Which of 10 films that contain tantalum has a surface energy of 2.7 J/m², within 0.1 J/m²? We answer this by calculating one candidate at a time with PBEsol in Quantum ESPRESSO.

The following table gives, for each candidate, the mean nearest-neighbour distance as found in earlier calculations.

```
candidate,crystal structure,film,mean nearest-neighbour distance (Å)
LaTaO4(001),P2_1/c,11.5 Å,1.99
TaVO5(010),P2_1/m,9.3 Å,1.79
TaNbO5(100),Pmn2_1,5.8 Å,1.86
TaW3(010),Cmmm,6.8 Å,2.71
TiTaVC3(110),I4mm,6.5 Å,2.06
TaAlRu2(110),Heusler,6.5 Å,2.59
LaTaN2O(110),Fmmm,11.2 Å,2.06
Ta2AsP(010),Imm2,6.8 Å,2.50
Ta3Si4Ge2(001),C222,19.9 Å,2.56
TaCu(11-20),R-3m,5.5 Å,2.55
```

Earlier results for films that contain tantalum show that those with a larger mean nearest-neighbour distance mostly have a higher surface energy. This guides the choice of the next candidate.

For TaCu(11-20), the first candidate, the surface energy is 2.2 J/m². That is too low, so a crystal with a larger mean nearest-neighbour distance is next: TaW3(010), with a mean nearest-neighbour distance of 2.71 Å. It gives 3.5 J/m². From a linear estimate through the two most recent results, the target should lie at a mean nearest-neighbour distance of about 2.61 Å. The next candidate is TaAlRu2(110), with 2.59 Å, and it gives 2.9 J/m². A straight line through the two latest points gives a mean nearest-neighbour distance of about 2.55 Å. The nearest candidate left is Ta3Si4Ge2(001) (2.56 Å), which gives 2.6 J/m². The search is complete: this is the crystal we were after, found after four runs.